### Finding the biaxial strain in the (0001) plane that gives Al3GaO6 (R3) a chosen band gap

For Al3GaO6 (R3), we search for the biaxial strain in the (0001) plane that gives a band gap of 7.07 eV, within 0.03 eV, using HSE06@PBE as implemented in GPAW. A relaxation with LDA provides the crystal structures used here. We compute this quantity only at -1.5, -0.75, 0, +0.75 and +1.5 %.

We start at -1.5 % and obtain 7.35 eV. The search starts at one end of the range, where the value turns out too high. The remaining settings all lie on one side, and the run with 0 % returns 7.06 eV. The result meets the tolerance, and no further runs are needed. The runs, interpolated, reach precisely 7.07 eV at approximately -0.052 %.